Finding the biaxial strain in the (0001) plane that gives ScGaInN3 (P3m1) a set minimum direct gap

The biaxial strain in the (0001) plane is sought at which the minimum direct gap of ScGaInN3 (P3m1) comes to 2.735 eV (tolerance 0.010 eV). Method: HSE06 in VASP 6.6.1. Structures: relaxed with PBEsol before these calculations. Only the settings 0, +0.75, +1.5 and +2.25 % are available for runs.

A first run at 0 % yields 3.012 eV.

With the extreme setting the value is too high, which leaves settings on one side only. +0.75 % comes next and gives 2.952 eV.

Not far enough yet. Further on, at +2.25 %, the result is 2.741 eV.

The result is close enough to 2.735 eV, so the search is complete after three runs.

The table lists every run above in order of execution.

| strain (%) | minimum direct gap (eV) |
|---|---|
| 0 | 3.012 |
| 0.75 | 2.952 |
| 2.25 | 2.741 |